We look for a crystal with a band gap of 0.7 eV, give or take 0.1 eV, among 12 crystals that contain gallium. Each candidate is calculated in turn with MS2 in GPAW. All structures used here were first relaxed with PBEsol.

For every candidate we already know the mean atomic mass, as listed below.

```
candidate  structure  mean atomic mass (u)
AlGaSbAs        P3m1                  73.3
GaCo3SnS2       R-3m                  61.3
GaAlN2          P3m1                  31.2
GaAlP2          P3m1                  39.7
GaCuO2           R3m                  41.3
Ga2O3            R3m                  37.5
GaBSbAs         P3m1                  69.3
GaAlAs2         P3m1                  61.6
AlGaCu2O4      P-3m1                  36.0
Ga3W          I4/mmm                  98.3
Ga3As2P         P3m1                  65.0
Ga3Co       P4_2/mnm                  67.0
```

In crystals that contain gallium, as earlier results show, the band gap mostly decreases as the mean atomic mass becomes higher. This served as our guide in the search.

We start with GaAlP2, which gives 1.9 eV. Too high, so we move to a higher mean atomic mass. The candidate GaAlAs2 has 61.6 u and gives 1.2 eV. A straight-line estimate through the latest two results gives a mean atomic mass of about 77.2 u. Of the candidates not yet calculated, AlGaSbAs lies nearest, at 73.3 u, and yields 0.7 eV. Since this crystal meets the target, we stop here.